Crystals of space group P4mm with a specified maximum zone-centre phonon frequency without LO shift

Problem: which of 13 crystals of space group P4mm has a maximum zone-centre phonon frequency without LO shift of 482 cm⁻¹ within 10 cm⁻¹? The maximum zone-centre phonon frequency without LO shift is calculated one candidate at a time with MACE-MPA-0 in MACE.

For each candidate, the mean nearest-neighbour distance is available from earlier calculations. The values are these:

```
candidate,mean nearest-neighbour distance (Å)
TiTaCo9W,2.5363
ZnInCdNi,2.7774
Al2CuPt,2.5616
Ta3SbS10,2.3346
FeNi4Cu2Pt,2.5220
TiTaNbRu3,2.6827
Ti2W2SiGe,2.5838
SrTiO3,2.0754
TiIrRuGe,2.6202
Zr2Ti2SiGe,2.6252
YSc2GaN4,2.1508
K2Ca2AsP,3.0200
CaNbNO2,2.0320
```

Earlier results for crystals of space group P4mm show that those with a larger mean nearest-neighbour distance mostly have a lower maximum zone-centre phonon frequency without LO shift. This guides the choice of the next candidate. Run 1: TiIrRuGe, 260 cm⁻¹. The result falls short of the target. The next candidate has a smaller mean nearest-neighbour distance: YSc2GaN4 (2.1508 Å), giving 592 cm⁻¹. From a straight line through the two latest results, the mean nearest-neighbour distance sought is about 2.3063 Å, so Ta3SbS10, whose mean nearest-neighbour distance of 2.3346 Å is nearest among those remaining, is calculated next. It gives 487 cm⁻¹. This is the crystal sought. The search is complete after three runs.